We want the share of S replaced by Se at which the volume per atom of ZrHfSi2S2 (P4mm) reaches 16.9 Å³, within 0.1 Å³, and we find it with PBE calculations in the unnamed code. We can only run calculations at 0, 25, 50, 75 and 100 %, so those are the settings we have to work with.

We begin with 100 %, which gives 19.0 Å³. Starting at an end of the range, we get a value that is too high. That leaves one direction to search in. 75 % comes next and gives 18.5 Å³. Good direction, too short a step. We go further, to 50 %, and get 18.0 Å³.

The last step helps but doesn't reach the target, so we continue to 25 %. That gives 17.4 Å³. A straight line through our last two results says about 4 %. We pick 0 %, the setting nearest to it, and get 17.0 Å³. We now hit 16.9 Å³ within the tolerance, which finishes the search after five runs.